### Finding the biaxial strain in the (10-10) plane at which SiC (wurtzite) reaches a given maximum zone-centre phonon frequency without LO shift

We want to find the biaxial strain in the (10-10) plane that brings the maximum zone-centre phonon frequency without LO shift of SiC (wurtzite) to 878.1 cm⁻¹, with a tolerance of 2.0 cm⁻¹, using PET-OMat-S+D3(BJ) calculations in UPET. Only the settings -2.25, -1.5, -0.75 and 0 % are open to calculation, so the search proceeds over this list alone.

We begin at 0 % and obtain 834.2 cm⁻¹.

The first run sat at the very edge of the available settings, and its value came out too low. That leaves only one direction in which to move, so the next run uses −0.75 %. The result is 850.8 cm⁻¹.

If the last two results are joined by a straight line, the target falls at about −1.98 %. We calculate at −2.25 %, the available setting nearest to it, and get 878.9 cm⁻¹.

The result is within the tolerance of the target, so we stop here, having made three runs.